Screening crystals of space group P6_3/mmc for a given maximum zone-centre phonon frequency without LO shift

Among 16 crystals of space group P6_3/mmc, the search looks for a maximum zone-centre phonon frequency without LO shift of 412.0 cm⁻¹, allowing 30.0 cm⁻¹. Each candidate is calculated separately with MACE-MPA-0 in MACE 0.3.16. Known values of the bulk modulus, from previous calculations, for all candidates:

| candidate | bulk modulus (GPa) |
|---|---|
| MnFeSi | 132.5 |
| MgHfSi | 109.0 |
| Nb2SbC | 195.0 |
| VCoGe | 185.6 |
| AlInCu2O5 | 147.4 |
| Ta2Al3C4 | 236.1 |
| LiAuGe | 73.2 |
| Ga2W | 133.6 |
| Ti2Al3C4 | 218.7 |
| Ti2Zn | 110.8 |
| ZrInNi2 | 135.7 |
| YAlFe3Si | 122.8 |
| SrSnPb | 30.5 |
| Cr2AlGe | 83.9 |
| RbGaTe2 | 27.3 |
| VCoP2 | 197.5 |

For crystals of space group P6_3/mmc, earlier results link a higher bulk modulus to a higher maximum zone-centre phonon frequency without LO shift in most cases. Candidates are chosen with this in mind.

The first candidate is Ti2Al3C4. Its maximum zone-centre phonon frequency without LO shift comes out as 835.3 cm⁻¹. Above target, so the next candidate is Cr2AlGe, with a lower bulk modulus of 83.9 GPa. It gives 220.0 cm⁻¹. Linear estimate from the last two results: a bulk modulus of about 126.0 GPa. The closest remaining candidate is YAlFe3Si, at 122.8 GPa. Result: 391.1 cm⁻¹. This matches 412.0 cm⁻¹ within the tolerance. The search ends here.